Search among crystals that contain tellurium for a target effective electron mass

To find which of 10 crystals that contain tellurium reaches an effective electron mass of 0.083 mₑ within 0.010 mₑ, the effective electron mass is calculated for one candidate after another with PBEsol in VASP 6.6.1.

From earlier calculations, the minimum direct gap values are as follows.

```
candidate,structure,minimum direct gap (eV)
Mg3Te2Se,P-6m2,1.0
MgCd2Te3,I-4m2,1.2
Pt4TeS7,R3m,0.8
Be2Cd4Te3Se3,P3m1,0.3
Zn3Cd3Te5Se,Cm,0.3
MgZn4CdTe6,C2,1.2
K2TeCl6,Fm-3m,2.7
CdTe,P6_3mc,0.7
Zn6Te2Se3S,P3m1,0.4
Zn3PbTe2Se2,Cm,1.2
```

Earlier results for crystals that contain tellurium show that those with a larger minimum direct gap mostly have a larger effective electron mass. This guides the choice.

1. Starting with K2TeCl6 gives an effective electron mass of 0.515 mₑ.
2. Since the value is above the target, a candidate with a smaller minimum direct gap follows: Pt4TeS7, at 0.8 eV. Result: 0.349 mₑ.
3. To bring the value down, Be2Cd4Te3Se3 is taken next, with a smaller minimum direct gap of 0.3 eV. It gives 0.084 mₑ.

It matches the target of 0.083 mₑ. Search complete after three runs.